Using PBEsol in GPAW, we determine the biaxial strain in the (0001) plane at which Ga2InBi3 (P3m1) attains an in-plane stress of -0.6 GPa, to within 0.1 GPa. We compute this quantity only at -1.6, -0.8, +0.8 and +1.6 %.

At -1.6 %, the calculation yields -1.2 GPa. So far the value is too low. The known trend that more stretching needs more tensile stress points toward -0.8 %, and the run there produces -0.6 GPa. This result lies within the tolerance, and the search ends.